The question here concerns Ca2TiSnO6 (P4/mmm): what pressure brings its change in volume per atom to -5.524 %, give or take 0.200 %? Calculations with r2SCAN, carried out in VASP, provide the answer. Runs can be made at 3, 6, 9 and 12 GPa, but not at values in between or beyond these.

The search opens with a run at 6 GPa, and the result is -3.030 %. The result is too high, but a single run leaves the direction open. A second calculation at 12 GPa gives -5.636 %. This lies within the tolerance of the target, so the search ends here. An interpolation between the runs places the setting for exactly -5.524 % at about 11.74 GPa.